### Selecting, from crystals that contain sulfur, a crystal of given formation energy

Calculations with MACE-MPA-0+D3(BJ) in MACE 0.3.16 are used to find, among 14 crystals that contain sulfur, a crystal with a formation energy of −0.3685 eV/atom, within 0.0300 eV/atom. The candidates are treated one at a time. For all candidates, the mean atomic mass is known in advance and is given below.

| candidate | structure | mean atomic mass (u) |
|---|---|---|
| Zn2Cd4SeS5 | P3m1 | 68.31 |
| W4SeS7 | Cm | 86.56 |
| PtSn3Se3S5 | Pm | 79.04 |
| NaNbS3 | R3c | 42.42 |
| Ga2SeS4 | C2/m | 49.52 |
| MgHgS2 | P3m1 | 72.25 |
| Zr2SeS3 | P-3m1 | 59.60 |
| Sn2Se3S | Pm | 84.40 |
| Zn5HgS6 | Pm | 59.99 |
| Cd4Hg4TeSe4S3 | Imm2 | 111.98 |
| MgZnCdS3 | P3m1 | 49.71 |
| Sn4Se3S5 | P3m1 | 72.67 |
| Al2SeS2 | Imm2 | 39.41 |
| Hg7Te5S2 | Cm | 150.45 |

Among crystals that contain sulfur, a higher mean atomic mass has generally been found to accompany a higher formation energy in earlier results. The selection of candidates is guided accordingly.

The search begins with Hg7Te5S2, for which the calculation gives −0.1111 eV/atom.

To lower the result, a candidate with a lower mean atomic mass is selected, namely Cd4Hg4TeSe4S3 (111.98 u). It yields −0.3677 eV/atom.

The result matches the target of −0.3685 eV/atom within the tolerance, so this crystal is identified as the one sought.